Here we search for an ionisation energy of 10.01 eV, within 0.20 eV, among 14 films with (100) faces. Candidates are calculated one at a time with HSE06@PBE in GPAW. Before these calculations, all structures were relaxed with PBE. The table below lists the band gap for each candidate, taken from earlier calculations.

| candidate | crystal structure | film | band gap (eV) |
|---|---|---|---|
| Al5As2P3(100) | Imm2 | 7.9 Å | 2.06 |
| ZrGeO4(100) | I-4m2 | 5.8 Å | 4.14 |
| Si2SO3(100) | – | 8 Å, S at the surface | 1.69 |
| SiGeO4(100) | Cmmm | 9.2 Å | 4.22 |
| Al3AsP2(100) | I-4m2 | 9.9 Å | 1.58 |
| Al2InP3(100) | Cmc2_1 | 6.0 Å | 2.04 |
| Al2GaAs3(100) | Imm2 | 6.1 Å | 0.96 |
| Al2Ga3AsP4(100) | Imm2 | 3.9 Å | 2.72 |
| Al3Ga2As3P2(100) | Imm2 | 8.0 Å | 1.88 |
| Cd2HgTe3(100) | I-4m2 | 9.4 Å | 1.64 |
| SiO2(100) | – | 13 Å, O at the surface | 6.53 |
| Al4GaP5(100) | I-4 | 4.4 Å | 1.32 |
| Si2Ge3Sn(100) | Pmn2_1 | 4.1 Å, H-capped | 2.62 |
| Na5I2Cl3(100) | C2/m | 6.1 Å | 4.04 |

To choose the next candidate, we use a trend seen in earlier results for films with (100) faces: those with a larger band gap mostly have a higher ionisation energy.

The first candidate is Al3Ga2As3P2(100), and its ionisation energy comes out as 5.77 eV.

The result is below the target. We therefore pick a crystal with a larger band gap, SiO2(100) (6.53 eV), and get 9.94 eV.

That is close enough to the target of 10.01 eV, so the search ends with this crystal after two runs.